This section identifies which of 17 crystals of space group R3m that contain arsenic reaches an estimated Vickers hardness of 3.1 GPa to within 0.4 GPa. Each candidate is calculated in turn with PET-OMat-S in UPET.

Earlier calculations give the bulk modulus for every candidate, as listed in the following table.

```
candidate    bulk modulus (GPa)
Ga5As2P3                     68
Al5As2P3                     75
Al8SbAs2P5                   72
Al4As2PN                     82
AlIn6Sb3As4                  43
Ga5Sb2As2P                   54
AlB3As2P2                   107
B5Sb3As2                    106
B5SbAs3P                    124
Ga2In2SbAs3                  47
Al3GaSbAs3                   59
Ga6InSb4As3                  46
Al7As3P4                     75
Al5SbAs3P                    64
GaIn4Sb3As2                  41
GaIn3SbAs3                   47
Ga5SbAs3P                    57
```

For crystals of space group R3m that contain arsenic, earlier results indicate that the estimated Vickers hardness is mostly higher where the bulk modulus is higher. This trend guides the search.

1. We start with Al5SbAs3P, which gives 5.6 GPa.
2. Since the result exceeds the target, the next candidate has a lower bulk modulus. This is Ga2In2SbAs3 (47 GPa), which gives 3.6 GPa.
3. Linear estimation from the last two results points to a bulk modulus of about 43 GPa. We take AlIn6Sb3As4, whose bulk modulus of 43 GPa is the closest available, and obtain 3.3 GPa.

With a result matching 3.1 GPa, this crystal is the one sought, identified after three runs.